Searching point defects in crystals that contain gallium for a set defect formation energy

We searched 10 point defects in crystals that contain gallium for a defect formation energy of 2.0 eV within 0.1 eV, running PBEsol in GPAW on one candidate at a time.

From earlier calculations, the candidates had the following values of outward shift of the neighbours:

| candidate | crystal structure | defect | mean outward shift of neighbours (Å) |
|---|---|---|---|
| AlGa4As5 | Cm | As-on-Ga antisite (site 4 of 4), cell of 30 atoms | 0.12 |
| GaCuSe2 | I-42d | Ga vacancy, cell of 31 atoms | −0.17 |
| BaSrGa4Te8 | C2 | Te vacancy (site 2 of 4), cell of 27 atoms | −0.28 |
| AlGa2As3 | Imm2 | Ga vacancy, cell of 29 atoms | −0.28 |
| AlGa2InAs4 | P3m1 | As vacancy (next to 1 Al and 3 Ga), cell of 31 atoms | −0.13 |
| Al5Ga | C2/m | Al-on-Ga antisite, cell of 36 atoms | −0.01 |
| GaAlAs2 | P3m1 | Al vacancy, −0.8% biaxial strain in the (0001) plane, cell of 35 atoms | −0.28 |
| Al3Ga2InAs6 | Pm | As vacancy (site 5 of 6), cell of 23 atoms | −0.22 |
| Ti2Ga | P6_3/mmc | Ti vacancy (14-fold site), cell of 35 atoms | −0.02 |
| LiGa2CuS4 | I-42m | Cu-on-Ga antisite, cell of 32 atoms | −0.05 |

Earlier results for point defects in crystals that contain gallium showed that those with a larger outward shift of the neighbours mostly had a lower defect formation energy, and this guided the choice.

We started with the Ti vacancy in Ti2Ga, which gave 1.7 eV.

Too low: the next choice was the Cu-on-Ga antisite in LiGa2CuS4, whose outward shift of the neighbours was smaller at −0.05 Å. The result was 2.1 eV.

With this result the crystal was identified, and the search was complete.